**Selecting from crystals that contain calcium by formation energy**

This example searches 10 crystals that contain calcium for a formation energy of −1.44 eV/atom, within 0.09 eV/atom. Using MACE with MACE-MPA-0, we calculate the candidates one by one.

Each candidate's volume per atom has been calculated before, and the values are summarised below.

| candidate | structure | volume per atom (Å³) |
|---|---|---|
| CaCd5O6 | P-62m | 16.17 |
| CaLi4CdSn2 | R-3m | 20.63 |
| CaLi4HgSn2 | R-3m | 20.98 |
| Ca2TiRuO6 | I4/m | 11.70 |
| Ca2ZrHfO6 | R3m | 14.42 |
| CaZrBi2 | R-3m | 30.23 |
| Ba3CaZn2N4 | Amm2 | 21.58 |
| Ca2HfPbO6 | P4/mmm | 14.48 |
| Ca2NbSnO6 | I4/m | 13.03 |
| CaCdSn6S8 | P-42m | 32.53 |

For crystals that contain calcium, a larger volume per atom has mostly gone together with a higher formation energy in earlier results. We use this to decide which candidate to try. For the first candidate, Ca2NbSnO6, the formation energy is −2.59 eV/atom. That is too low, so the next candidate should have a larger volume per atom: CaLi4CdSn2, at 20.63 Å³. It gives −0.40 eV/atom. A straight line through the last two results puts the target at a volume per atom of about 17.02 Å³. Of the remaining candidates, CaCd5O6 comes nearest, with 16.17 Å³, and gives −1.47 eV/atom. That is close enough to −1.44 eV/atom, and the search ends with this crystal.